## The biaxial strain in the (001) plane at which Pt2SiSn (Pmn2_1) reaches a given volume per atom

The runs below search for the biaxial strain in the (001) plane that gives Pt2SiSn (Pmn2_1) a volume per atom of 17.47 Å³, allowing 0.03 Å³ either way. They were done with r2SCAN in VASP 6.6.1. Calculations exist at -2, -1, 0, +1 and +2 %. Settings in between were not run.

The first run, at 0 %, gives 17.30 Å³. The current value is too low, and stretching a crystal usually gives it more volume. The search therefore moves to +2 %, which gives 17.62 Å³. Drawing a straight line through the last two results puts the target near +1.1 %. The closest setting that can be used is +1 %, and it gives 17.47 Å³. This is within the tolerance, and the search ends after three runs.

For reference, every run mentioned so far is collected in the following table in the order it was carried out.

```
strain (%)  volume per atom (Å³)
0                          17.30
2                          17.62
1                          17.47
```